The question addressed here is the biaxial strain in the (0001) plane needed for the mean nearest-neighbour distance of ZnS (R3m) to reach 2.296 Å within 0.001 Å. It is answered by AM05+U calculations run in VASP 6.6.1. Calculations are available only at -0.8, 0, +0.8 and +1.6 %.

The initial run is made at 0 % and gives 2.306 Å. It is known that stretching a crystal usually moves its atoms apart. Given a result that is too high, the search continued with -0.8 %, which gave 2.296 Å. With this result inside the tolerance, the search is complete.